# The strain along [0001] under uniaxial stress at which AlGaCu2O4 (P-3m1) reaches the wanted minimum direct gap

I looked for the strain along [0001] under uniaxial stress at which AlGaCu2O4 (P-3m1) has a minimum direct gap of 2.35 eV, within 0.01 eV. The runs used revPBE+D3(BJ) in CP2K. I didn't relax the structures with the method used here. They had been relaxed with PBEsol beforehand. We can only run it at -1, 0, +1 and +2 %.

At 0 %, the result was 2.27 eV. That is too low. One run doesn't tell which way to go, so I ran a second one at +2 %. It gave 2.09 eV. A linear estimate from the last two runs puts the target near -0.9 %. I used -1 %, the closest setting available. The result was 2.35 eV. This lies within the tolerance of the target. The search took three runs.